To find the share of Se replaced by S at which InSe (R3m) has a lattice parameter a of 3.9265 Å (within 0.0080 Å), I ran PBE+D3(BJ) calculations in the unnamed code. Runs are restricted to the following settings: 0, 25, 50, 75 and 100 %.

Starting at 100 %, the result is 3.8861 Å. The first result, taken at the outermost setting, was under the target. The search can only move one way from there, so 75 % followed, giving 3.9262 Å. This is within tolerance: 3.9262 Å at 75 %, against a target of 3.9265 Å, reached in two runs.